# Choosing the strain along [010] under uniaxial stress for a desired volume per atom in ZrRuSi2Ge2 (C2)

At which strain along [010] under uniaxial stress does the volume per atom of ZrRuSi2Ge2 (C2) come to 15.53 Å³, within 0.01 Å³? This is determined here with MACE-MPA-0 calculations carried out in MACE. For this question, the available settings are -3, -2, -1 and 0 %. Runs at any setting in between cannot be made.

At 0 %, the first run gives a value of 15.66 Å³.

So far the value is too high. Since stretching a crystal usually gives it more volume, the next setting should lie on the side that corrects this, and -1 % was chosen. It gave 15.59 Å³.

A straight line through the last two results reaches the target at about -1.9 %. The nearest available setting is -2 %, which gives 15.52 Å³.

This is close enough to the target to end the search, which took three runs in total.